## Finding a crystal with a given band gap among crystals of space group P3m1 that contain iodine

Using PBE+D3(BJ) in GPAW, we look through 8 crystals of space group P3m1 that contain iodine one by one for a band gap of 0.71 eV, within 0.05 eV.

The formation energy of each candidate is already known from earlier calculations and is listed below.

```
candidate  formation energy (eV/atom)
ZnHgSbI                         -0.18
HfAsI                           -0.83
Be2SbI                           0.08
ScBiPI                          -0.38
TiPI                            -0.74
ZrPI                            -0.97
Ag4I3Cl                         -0.38
Zn4P2IBr                        -0.38
```

In earlier work on crystals of space group P3m1 that contain iodine, the band gap has generally been smaller where the formation energy is higher, so we pick candidates with that in mind. The first candidate is ScBiPI, and its band gap comes out as 0.00 eV. The value falls short of the target, which points to a lower formation energy. The next candidate is HfAsI, with -0.83 eV/atom, giving 1.21 eV. The last two results, taken on a straight line, reach the target at a formation energy of approximately -0.64 eV/atom. The candidate closest to this value is TiPI (-0.74 eV/atom), for which the result is 0.65 eV. Across three runs, nothing turned up. The results and the search rule together point to a formation energy somewhere between -0.83 eV/atom and -0.74 eV/atom, and no remaining candidate has a value there. Of those calculated, TiPI came closest, with 0.65 eV.